**Setting the density of LiTaO3 (R3c) by means of the biaxial strain in the (10-10) plane**

I searched for the biaxial strain in the (10-10) plane at which the calculated density of LiTaO3 (R3c) equals 7.574 g/cm³ within 0.020 g/cm³. All runs used PET-MAD-S 1.6 in UPET 0.3.1. I could run the calculations only at the following settings: -1.6, -0.8, 0, +0.8 and +1.6 %.

A first run at 0 % resulted in 7.478 g/cm³. It is known that stretching a crystal usually lowers its density. Because the current value was too low, this pointed to -0.8 % as the next setting, and the run there gave 7.565 g/cm³. The result meets the target of 7.574 g/cm³ within the tolerance, which ended the search after two runs.